## A screen of crystals that contain tantalum for a target formation energy

The target is a formation energy of -3.3389 eV/atom, within 0.1000 eV/atom. The candidates are 13 crystals that contain tantalum. One candidate at a time is calculated with PBEsol in VASP. The following table shows the mean nearest-neighbour distance for each candidate. The values come from earlier calculations.

```
candidate,mean nearest-neighbour distance (Å)
HfTaO4 (P-4m2),2.060
Li2TaO2 (P-3m1),1.905
TiTaW2 (P4/mmm),2.753
BaTaIr6Si4 (P6/mmm),2.533
TaW2B6 (P6/mmm),1.969
ZrTa6C7 (R-3m),2.228
TaNbAs2 (Imm2),2.599
TaWMo2As6 (Cm),2.526
LaTaO4 (C2/c),1.989
TaMo3 (R-3m),2.736
Sr2TaBiO6 (P4/mmm),2.228
Ta2Nb2AsP3 (C2),2.522
TaNbMo2 (Cmm2),2.703
```

For crystals that contain tantalum, the mean nearest-neighbour distance and the formation energy tend to rise together. A larger mean nearest-neighbour distance usually means a higher formation energy. The search uses this pattern. The calculation for Sr2TaBiO6 comes first. Its formation energy is -2.3893 eV/atom. This is above the target. The next candidate should have a smaller mean nearest-neighbour distance. The choice is LaTaO4 (1.989 Å), which gives -3.3292 eV/atom. This result meets the target of -3.3389 eV/atom. The search ends with this crystal.